Finding a crystal with a wanted Debye temperature among crystals of space group Pm

Among 12 crystals of space group Pm, one with a Debye temperature of 420 K, within 7 K, is sought. Candidates are calculated one at a time with SevenNet-l3i5 in SevenNet.

The following values of volume per atom for the candidates come from earlier calculations.

```json
[
  {"candidate": "Ni2Pd2Si3Ge", "volume per atom (Å³)": 14.050},
  {"candidate": "ZrSi3Ge2C2", "volume per atom (Å³)": 16.534},
  {"candidate": "Pd4Si3Ge", "volume per atom (Å³)": 15.534},
  {"candidate": "AlGa2InO6", "volume per atom (Å³)": 11.483},
  {"candidate": "Co2NiPd3Si3", "volume per atom (Å³)": 12.868},
  {"candidate": "NiPt4WMoSi5", "volume per atom (Å³)": 14.848},
  {"candidate": "TiCo2IrSi4", "volume per atom (Å³)": 12.766},
  {"candidate": "Mn3FeAs4", "volume per atom (Å³)": 14.115},
  {"candidate": "Nb3Al3N8", "volume per atom (Å³)": 13.693},
  {"candidate": "HfTiCr2N2", "volume per atom (Å³)": 11.589},
  {"candidate": "BaNa4SrCd2Sb4", "volume per atom (Å³)": 30.959},
  {"candidate": "Ta2W2Si7Ge", "volume per atom (Å³)": 14.326}
]
```

For crystals of space group Pm, earlier results show that the Debye temperature is mostly lower when the volume per atom is larger, so the next candidate is chosen with that in mind.

Calculated first, BaNa4SrCd2Sb4 gives a Debye temperature of 127 K. The value falls short, so the next candidate has a smaller volume per atom: Ta2W2Si7Ge (14.326 Å³), giving 424 K. This crystal meets the target within the tolerance, which ends the search.